**Crystals that contain tin screened for a target mean nearest-neighbour distance**

The task is to find a crystal among 12 crystals that contain tin whose mean nearest-neighbour distance is 2.8748 Å. A deviation of 0.0400 Å is allowed. We calculate one candidate after another with RPBE in SIESTA. The following table gives the known mean atomic mass of every candidate.

```
candidate,mean atomic mass (u)
GeSnC2 (R3m),53.8
Si4Sn (R-3m),46.2
GeSn (Pmma),95.7
La3Sn2N3O4 (Immm),63.3
CuSn4 (Ccce),107.7
Ni3Sn2S2 (R-3m),68.2
WSnO5 (Pm),54.6
TiSi2SnO8 (Pmmm),29.2
SnSiO4 (C222_1),35.1
Ba2SrSn3O9 (P-3m1),57.5
CuAuSn8 (C222),121.0
MgZn3SnO6 (R3m),39.6
```

For crystals that contain tin, earlier results link two properties. A higher mean atomic mass mostly comes with a larger mean nearest-neighbour distance. We pick candidates with this in mind.

We begin with Si4Sn, which gives 2.4346 Å. The result is below the target. The next candidate should have a higher mean atomic mass. We take La3Sn2N3O4, whose mean atomic mass is 63.3 u. It gives 2.2480 Å. The result for La3Sn2N3O4 moved away from the target. This goes against the rule of thumb. So the mean atomic mass is not all that counts. We continue the search. We are below the target. Next is CuSn4, with a higher mean atomic mass of 107.7 u. Its result is 2.8474 Å. This crystal meets the tolerance. The search ends after three runs.